The aim is to find, among 11 crystals that contain scandium, a crystal whose effective hole mass is 0.44 mₑ within 0.06 mₑ. Each candidate is calculated in turn with PBE in VASP.

The minimum direct gap of each candidate is known from earlier calculations. The values are listed below.

| candidate | structure | minimum direct gap (eV) |
|---|---|---|
| Sc2Ga3InN6 | Amm2 | 0.806 |
| ScB3N4 | P-43m | 3.530 |
| Sc7InN8 | P2/m | 0.399 |
| YSc2Al3N6 | C2/m | 0.842 |
| ScInN2 | Cm | 1.453 |
| Sc2Al3InN6 | Amm2 | 0.913 |
| Sc2HfPbO6 | Pmn2_1 | 3.146 |
| ScNbO4 | P-4m2 | 2.137 |
| YScAlN3 | Pmmm | 0.553 |
| ScInCu2O4 | P-3m1 | 0.969 |
| CsScNb2O7 | P4/mmm | 1.546 |

Earlier results for crystals that contain scandium show that those with a larger minimum direct gap mostly have a larger effective hole mass. This guides the choice among the candidates.

Starting with ScInCu2O4, the result is 2.90 mₑ.

The result is above the target. A smaller minimum direct gap is chosen next: Sc7InN8, with 0.399 eV, which gives 0.43 mₑ.

This value is within the tolerance. The search ends with this crystal, after two runs.